We sought the biaxial strain in the (10-10) plane at which the volume per atom of YZnGaO4 (R3m) reaches 12.241 Å³, within 0.020 Å³. The volume per atom was calculated with PBEsol in Quantum ESPRESSO. Only -1.6, -0.8, 0, +0.8 and +1.6 % are available as settings for the runs.

The first run, at -1.6 %, gives 12.047 Å³.

The current result is too low. Because stretching a crystal usually gives it more volume, the search moved to -0.8 %, which gave 12.145 Å³.

A straight line through the last two runs reaches the target at about -0.02 %. The nearest available setting is 0 %, which gives 12.233 Å³.

The target was 12.241 Å³, and this result is within the tolerance. The search ended after three runs.